**Which of the crystals of three elements has the formation energy we want**

We have 10 crystals of three elements and want the one whose formation energy is -0.51 eV/atom, within 0.08 eV/atom. Each candidate gets its own PBE+D3 calculation in SIESTA, one after another. The table below gives the mean atomic mass, which we already have for each candidate.

```
candidate         mean atomic mass (u)
ZnHg4Te5 (I-4m2)                 150.6
ZnSnO3 (R-3)                      46.4
Ga5AsP4 (I-4)                     54.7
ZnAl2O4 (spinel)                  26.2
LiAgF2 (Pmn2_1)                   38.2
CaAs2O6 (P-31m)                   31.8
Ca3Se2S (P-6m2)                   51.7
Hg7Se2S5 (I-4m2)                 123.0
Mg2HgS3 (P6_3mc)                  57.6
Cd5Te4Se (R3m)                   115.1
```

We lean on earlier results for crystals of three elements here, which show that those with a higher mean atomic mass mostly also have a higher formation energy.

Beginning with ZnSnO3, we get a formation energy of -1.57 eV/atom. Since that is too low, Cd5Te4Se, with a higher mean atomic mass of 115.1 u, is next. Result: -0.39 eV/atom. The value lies above the target. A crystal with a lower mean atomic mass should help, so Mg2HgS3 (57.6 u) is next, giving -1.23 eV/atom. So here is where the search ends up. Going by the results so far and the rule we used to steer it, the crystal we want should have its mean atomic mass somewhere between 57.6 u and 115.1 u, but none of the untried candidates falls in that window. After three runs, the closest we got was the value of Cd5Te4Se, at -0.39 eV/atom.